### Tuning the band gap of SiGe3O8 (P2) by strain along [100] under uniaxial stress

Target: a band gap of 3.724 eV within 0.020 eV for SiGe3O8 (P2). Variable: strain along [100] under uniaxial stress. Calculations: mBJ, VASP. The crystal structures were relaxed beforehand with PBE. Only the settings 0, +1.5, +3 and +4.5 % are available for calculation.

The first run is at 0 % and gives 3.893 eV.

Since the first run already sat at an end of the range and came out too high, every remaining candidate lies on one side of it. Next: +1.5 %. Result: 3.841 eV.

By a straight line through the last two points, the target lies at about +4.9 %. Next run at +4.5 %, the nearest possible setting, gives 3.590 eV.

The last two runs, joined by a straight line, put the target near +2.9 %. Run at +3 %, the closest available: 3.725 eV.

The result lies within the tolerance around the target 3.724 eV. The search stops after four runs.